Among 10 crystals that contain bismuth, we look for a density of 6.6 g/cm³, to within 0.2 g/cm³, running PBEsol in VASP for one candidate after another. For guidance, the known mean atomic mass of each candidate appears in the following table.

| candidate | structure | mean atomic mass (u) |
|---|---|---|
| AuMo2BiO6 | Pmm2 | 69.38 |
| Bi2SO2 | Pnnm | 96.40 |
| Lu2BiAs | P4/nmm | 158.46 |
| Sr2ScBiO6 | R-3 | 52.52 |
| AlGa3Bi2SbP | Cm | 100.86 |
| SrYbMg4Bi4 | C2/m | 119.38 |
| Li7BiO6 | R3 | 25.25 |
| AuPdSnBi | P3m1 | 157.77 |
| InNi3Cu3Bi | Pm | 86.31 |
| BaBiO3 | C2/m | 78.86 |

Earlier results for crystals that contain bismuth show that those with a higher mean atomic mass mostly have a higher density. This guides the choice.

The first candidate is AlGa3Bi2SbP, and its density comes out as 6.1 g/cm³. That is too low, so a crystal with a higher mean atomic mass is next: AuPdSnBi, whose mean atomic mass is 157.77 u. It gives 11.7 g/cm³. Above target, so the search moves to a lower mean atomic mass: SrYbMg4Bi4 at 119.38 u gives 6.6 g/cm³. This is the crystal that was looked for. It meets 6.6 g/cm³, and the search needed three runs.